### Finding the biaxial strain in the (001) plane that gives TaNbC (P2/m) the wanted volume per atom

At which biaxial strain in the (001) plane does the volume per atom of TaNbC (P2/m) come to 13.960 Å³, within 0.020 Å³? Calculations with PET-OMat-S in UPET 0.3.1 answer this. Keep in mind that calculations are possible at -1, -0.5, 0, +0.5 and +1 % only.

The search begins at 0 %, which gives 14.128 Å³. So far the result is too high, and it is known that stretching a crystal usually gives it more volume. The search therefore continues with −0.5 % and obtains 14.039 Å³. A straight line through the last two runs reaches the target at about −0.94 %. The nearest available setting is −1 %, which gives 13.952 Å³. Since this is within the tolerance, no further runs are needed. In total the search took three runs.